# Screening of crystals of three elements for a target band gap

Among 10 crystals of three elements, the aim was to find one with a band gap of 3.7 eV, within 0.1 eV. Each candidate was calculated separately with PBEsol in GPAW.

Before the search began, the mean atomic mass of each candidate was known. It is given below.

| candidate | mean atomic mass (u) |
|---|---|
| Al2GaN3 (Imm2) | 27.62 |
| TiSiO4 (Ima2) | 23.32 |
| Ga5BAs6 (P31m) | 67.41 |
| Si2P2S (Cmc2_1) | 30.04 |
| V2Co9W (R3m) | 68.01 |
| Ti2Al5W (Pmm2) | 51.81 |
| TaO2F (P4/mmm) | 57.99 |
| Sr3TiO5 (I4/mcm) | 43.41 |
| ScHfB4 (Immm) | 44.45 |
| Sc3In2N5 (Immm) | 43.45 |

Earlier results showed a trend for crystals of three elements: those with a higher mean atomic mass mostly had a smaller band gap. This guided which candidate was tried.

I started with Sc3In2N5, which gave 1.0 eV. Since the result was below the target, I moved to a lower mean atomic mass and took TiSiO4 (23.32 u). This gave 3.7 eV. The result was within the tolerance, so this crystal was the one looked for.